The aim is to find the pressure at which the volume per atom of Lu2TlAg (Heusler) reaches 22.31 Å³, within 0.08 Å³. This is determined by a series of PBEsol calculations in VASP 6.6.1. Calculations are available only at the following settings: 0, 1.5, 3, 4.5 and 6 GPa.

The first run, at 0 GPa, gives 23.17 Å³. So far the value is too high. It is known that pressure lowers the volume per atom. The search therefore moves to 3 GPa, and the result is 22.36 Å³. This is within the tolerance around the target, and no further runs are needed. The search required two runs in total.